This section follows a search for the pressure at which the mean nearest-neighbour distance of CsCuCl3 (P6_3/mmc) equals 2.680 Å within 0.003 Å, using CHGNet 0.3.0 in the chgnet package. We cannot choose the setting freely, because runs are possible only at 0, 0.5, 1, 1.5 and 2 GPa.

The first run, at 0 GPa, gives 2.694 Å. As pressure usually brings the atoms closer together, and the present value is too high, the search moves towards 1 GPa. With this setting we obtain 2.667 Å. A linear estimate based on the last two runs places the target at roughly 0.52 GPa. At 0.5 GPa, the closest setting we can use, the result is 2.681 Å. This agrees with the target within the tolerance, which concludes the search.